The question is at which share of Cl replaced by I the mean nearest-neighbour distance of LiCl (rock salt) reaches 2.877 Å, within 0.020 Å. I answered it with calculations using PET-OMAD-S in UPET. Settings other than 0, 25, 50, 75 and 100 % could not be run, so only those values are covered.

A first run at 100 % yields 2.949 Å.

With the first run at the end of the range already too high, the search could only move one way. Running 75 % gave 2.873 Å.

That matches 2.877 Å within tolerance, so the search is done.

To hit 2.877 Å exactly, interpolation between runs suggests about 76.3 %.